# Setting the band gap of ScN (zinc blende) through the share of Sc replaced by In

The goal is a band gap of 2.46 eV for ScN (zinc blende), within 0.10 eV. We look for the share of Sc replaced by In that gives it. The runs use PBE in VASP 6.6.1. Nothing between the listed points is computed. The available settings are 0, 25, 50, 75 and 100 %.

The first run is at 75 %. It gives 1.03 eV. The value is below the target. We do not yet know the direction, so the next run is at 50 %. That gives 1.20 eV. The value improved but has not reached the target. So we continue to 25 %, which gives 2.16 eV. Still short of the target, though moving the right way. At 0 % we get 2.42 eV. That result falls inside the tolerance. The search ends here, with four runs in total.